Which of 13 crystals that contain potassium has a volume per atom of 34.9 Å³, within 1.0 Å³? To answer this, the volume per atom was calculated for one candidate at a time with PBE in VASP 6.6.1.

Already available for all candidates is the mean atomic mass, as listed here.

```
candidate,mean atomic mass (u)
K2TaNbO6 (P4mm),45
CsK3Cl4 (Pm-3m),49
K2InNiP2 (Cmce),52
KAu3O2 (P-3m1),110
K3LiCr2O8 (P-3m1),25
KNaTe (Pnma),63
KLaMgMoO6 (F-43m),39
K5NaTe3 (P-62m),67
K3GaP2 (C2/c),41
K2Ta2P3Cl3 (Amm2),64
K2OsH5Br (I4mm),39
K3NiSn4 (Pmmn),81
K2ZnTe2 (Ibam),80
```

Among crystals that contain potassium, a higher mean atomic mass has mostly gone with a larger volume per atom in earlier results, and the choice of candidates follows this trend. First in line is K5NaTe3, yielding 45.1 Å³. Too high. A crystal with a lower mean atomic mass is chosen, K2TaNbO6 (45 u), and gives 13.2 Å³. The linear estimate based on the last two results is a mean atomic mass of about 60 u. Of the candidates not yet calculated, KNaTe (63 u) lies nearest and yields 34.8 Å³. Hence this crystal is the one being looked for, and no further candidates need to be examined.